# Which of the crystals that contain chlorine has the wanted effective electron mass

Which of 13 crystals that contain chlorine has an effective electron mass of 0.71 mₑ, within 0.03 mₑ? The effective electron mass is calculated with PBE in GPAW, one candidate at a time. All geometries come from an earlier relaxation with PBEsol. The table lists the band gap of each candidate, taken from earlier calculations.

```
candidate     structure  band gap (eV)
Au4Br3Cl           Imm2           1.93
Li2AuCl3          P-3m1           1.50
Rb2Ge2Br3Cl3      P-4m2           0.42
LaYBr3Cl3           P-6           3.50
LiCl          rock salt           6.50
NaAgCl2           P-3m1           1.62
CsSnI2Cl           Pmmm           1.59
Cu4I3Cl              Cm           0.67
CsSnIBrCl          Pmmm           1.37
InCuCl4            R-3m           0.57
MnCdCu2Cl6           R3           1.56
Ca2SbCl            P3m1           1.46
Ag5Br2Cl3          Immm           0.76
```

In earlier results for crystals that contain chlorine, band gap and effective electron mass mostly rise together. A candidate with a larger band gap is therefore expected to have a larger effective electron mass.

CsSnI2Cl comes first. Its effective electron mass is 0.80 mₑ.

Above the target. CsSnIBrCl has a smaller band gap, 1.37 eV, and gives 0.71 mₑ.

The result lies within the tolerance, so this is the crystal being sought.